The target is a density of 10.68 g/cm³ for ZrPtSi (Pnma), within 0.04 g/cm³. To find the biaxial strain in the (001) plane that gives it, runs with MACE-MPA-0 in MACE were made. For this search, the permitted settings are -3, -1.5, 0, +1.5 and +3 % and no others.

A first run at 0 % results in 10.49 g/cm³. Because stretching a crystal usually lowers its density, a value that is too low calls for a move toward −3 %. The run there gives 10.85 g/cm³. According to a straight line through the last two runs, about −1.6 % should meet the target. The run at −1.5 %, the closest setting, gives 10.67 g/cm³. With this, the search is complete after three runs.